Thickness of a film with (11-20) faces needed for a given minimum direct gap in GaInAs2 (P3m1)

At what thickness of a film with (11-20) faces does the minimum direct gap of GaInAs2 (P3m1) come to 1.31 eV, within a tolerance of 0.01 eV? Calculations with BLYP in SIESTA are used to find out. Atomic positions and cells were taken from a prior relaxation with PBEsol. Calculations for this entry are available only at 4.1, 6.2, 8.3 and 10.3 Å.

Starting at 10.3 Å, the calculation gives 0.98 eV.

The opening run sat at the end of the available range and fell short of the target. Only one direction is left to try, so 6.2 Å follows, with a result of 1.32 eV. With this the result falls inside the tolerance, so no further runs are needed.